**Search among crystals of space group I4/mmm for a prescribed density**

Among 12 crystals of space group I4/mmm, one with a density of 3.114 g/cm³, within 0.200 g/cm³, is sought. The density is calculated for one candidate at a time at the PBE level with the unnamed code. The following table gives the mean atomic mass of each candidate, which is known in advance.

| candidate | mean atomic mass (u) |
|---|---|
| NbP3 | 46.5 |
| Sn4H | 95.2 |
| Si4F | 26.3 |
| BaMg2B2 | 41.5 |
| MgZr2Au2 | 120.1 |
| SbS3 | 54.5 |
| Nb3P | 77.4 |
| Ti2SnTe2 | 93.9 |
| As2O | 55.3 |
| Mo3H | 72.2 |
| Mg3Cd2Te3 | 85.1 |
| Cd | 112.4 |

The choice of candidates is guided by earlier results for crystals of space group I4/mmm, in which those with a higher mean atomic mass mostly show a higher density.

A value of 8.028 g/cm³ is obtained for Cd, the first candidate.

The value exceeds the target, so a candidate with a lower mean atomic mass is chosen. For NbP3 (46.5 u), 5.198 g/cm³ is obtained.

Since this result is too high, a crystal with a lower mean atomic mass is selected next: Si4F, with 26.3 u, which gives 2.345 g/cm³.

Taking a straight line through the preceding two results, a mean atomic mass near 31.7 u is predicted. Among the remaining crystals, BaMg2B2 (41.5 u) is nearest and yields 3.768 g/cm³.

The wanted crystal could not be located among the candidates examined. It is inferred from the results and the governing rule that its mean atomic mass lies between 26.3 u and 41.5 u, a range in which no untried candidate is found. Across the four runs performed, the closest value, 3.768 g/cm³, was computed for BaMg2B2.